The aim is to find the biaxial strain in the (110) plane at which AlGaNi2 (P4/mmm) has a volume per atom of 11.757 Å³ (tolerance 0.010 Å³). Calculations were run with PET-MAD-S 1.6 in UPET 0.3.1. The available settings are limited to -2, -1, 0, +1 and +2 %.

The search begins at 0 %, which yields 11.813 Å³. The value so far is too high. Since stretching a crystal usually gives it more volume, the next run used -2 %, which gave 11.709 Å³. A straight line through the last two runs reaches the target at about -1.1 %. The nearest available setting is -1 %, which gives 11.755 Å³. This meets the target within the tolerance, and the search finished after three runs.